We need the biaxial strain in the (100) plane that brings the volume per atom of MnCoNi3Pd3 (P-4m2) to 13.190 Å³, within 0.020 Å³. Runs are made with PET-OMat-S in UPET. The run grid is fixed at -1.5, 0, +1.5 and +3 %. Points between these settings cannot be run.

Run 1 at 0 % gives 12.944 Å³. Current result: too low. From physics, stretching a crystal usually gives it more volume. So the search moves to +3 %. Result: 13.191 Å³.

This is within the tolerance. The search ends after two runs. An exact 13.190 Å³ would fall near +2.99 %, interpolated between runs.